## A crystal with a chosen maximum zone-centre phonon frequency without LO shift among crystals that contain lead

This entry follows a search among 16 crystals that contain lead for a maximum zone-centre phonon frequency without LO shift of 132 cm⁻¹, to within 10 cm⁻¹. Each candidate was calculated in turn with PET-OMat-S in UPET. The volume per atom of each candidate is known from earlier calculations and listed below.

```
candidate      structure  volume per atom (Å³)
ZnPbTe2             R-3m                  29.3
TiSnPb3C3           P3m1                  20.4
HgPb4Se5          I4/mmm                  29.0
LiPb           CsCl type                  22.7
CdPbSe2           P6_3mc                  31.6
Si3Ge5Pb3C          P3m1                  24.9
Pb3Te2Se           P-3m1                  33.5
Cd2Pb       antifluorite                  30.7
Si7Pb                R3m                  22.6
SiGe2Pb             P3m1                  27.3
Li2MgGe2Pb           R3m                  22.4
Fe3Pb              Fm-3m                  14.6
CuPbP2             I-42d                  22.8
CdPbSeS               Cm                  30.4
ZnPbS2             P-4m2                  27.3
Co3Pb2              R-3m                  17.0
```

Earlier data on crystals that contain lead point the way here. Those with a larger volume per atom mostly show a lower maximum zone-centre phonon frequency without LO shift.

Starting with Li2MgGe2Pb, the calculated maximum zone-centre phonon frequency without LO shift is 284 cm⁻¹. Above the target, so the search turns to a larger volume per atom. For SiGe2Pb, with a volume per atom of 27.3 Å³, the result is 342 cm⁻¹. Here SiGe2Pb moved the result away from the target, against expectation from the rule of thumb. The volume per atom alone does not settle it, and we go on. Since the value is too high, the next candidate should have a larger volume per atom. That is Pb3Te2Se, at 33.5 Å³, and it yields 125 cm⁻¹. That settles it. This crystal is the one looked for, after three runs in total.